Finding the biaxial strain in the (100) plane that gives RuSn2 (I4/mcm) a chosen strain normal to the plane

The question is: what biaxial strain in the (100) plane brings the strain normal to the plane of RuSn2 (I4/mcm) to 1.256 %, to within 0.100 %? The calculations use PBEsol in VASP. The available settings are -1.6, -0.8, +0.8 and +1.6 %. Values between them cannot be run.

At +0.8 %, the first run gives -0.611 %. At this point the result is too low. It is known that a crystal that is stretched in a plane usually gets thinner across it. Applying this, the next setting is -1.6 %, and the run gives 1.246 %. This lies within the tolerance around the target, and the search is complete after two runs.